This search covers 13 crystals of three elements. The target is a volume per atom of 11.0 Å³, within 0.8 Å³. We run LAK in VASP for one candidate at a time.

Below is the mean atomic mass of each candidate. These values are already known.

```
candidate,mean atomic mass (u)
TaPO5 (C2/c),42
AlIn4Sb5 (R3m),110
Zr5C2N3 (R-3m),52
TiTaB4 (P6/mmm),45
HfPdSn (half-Heusler),135
AlSb2As3 (I-4m2),83
HfGeO4 (I4_1/a),53
TiPtGe (half-Heusler),105
Sr4SeS3 (Pm-3m),66
SiGeO4 (Cmmm),27
TaNb3Bi4 (Pmm2),162
BeSO4 (I-4),18
Al2InF9 (P-3m1),28
```

This rule holds for crystals of three elements in earlier results: if the mean atomic mass is higher, the volume per atom is mostly larger too. It guides the search.

1. For TiPtGe, the first candidate, the volume per atom is 18.0 Å³.
2. Too high. We move to a lower mean atomic mass and choose Sr4SeS3, whose mean atomic mass is 66 u. The result is 29.0 Å³.
3. Against the rule of thumb, Sr4SeS3 moves us away from the target. The mean atomic mass is clearly not all that counts. The search continues. Since the target has been exceeded, BeSO4 is chosen for its lower mean atomic mass of 18 u, and it gives 11.5 Å³.

This value is close enough to 11.0 Å³. We have found our crystal.